**Searching among crystals of space group I-4m2 for a given maximum zone-centre phonon frequency without LO shift**

To find a maximum zone-centre phonon frequency without LO shift of 228.04 cm⁻¹, within 30.00 cm⁻¹, among 8 crystals of space group I-4m2, we calculate the maximum zone-centre phonon frequency without LO shift of single candidates in turn, with MACE-MPA-0+D3(BJ) in MACE.

Earlier calculations give the following values of volume per atom for the candidates.

| candidate | volume per atom (Å³) |
|---|---|
| Ga3Sb2As | 26.69 |
| ZrTiO4 | 13.19 |
| Sn2CO2 | 14.84 |
| Hf2SiSnO8 | 12.11 |
| LuNbSi2O8 | 10.99 |
| YNbSi2O8 | 11.35 |
| ZnHg4Te5 | 33.91 |
| Mg2Zn3O5 | 12.03 |

We let earlier results for crystals of space group I-4m2 guide the choice. In those, a larger volume per atom mostly came with a lower maximum zone-centre phonon frequency without LO shift.

We begin with LuNbSi2O8, for which the calculation gives 1019.69 cm⁻¹. The value lies above the target. Moving to a larger volume per atom, we calculate ZnHg4Te5, whose volume per atom is 33.91 Å³, and get 161.20 cm⁻¹. The value lies below the target. Moving to a smaller volume per atom, we calculate Ga3Sb2As, whose volume per atom is 26.69 Å³, and get 235.00 cm⁻¹. That is close enough to the target of 228.04 cm⁻¹, so this crystal is our answer.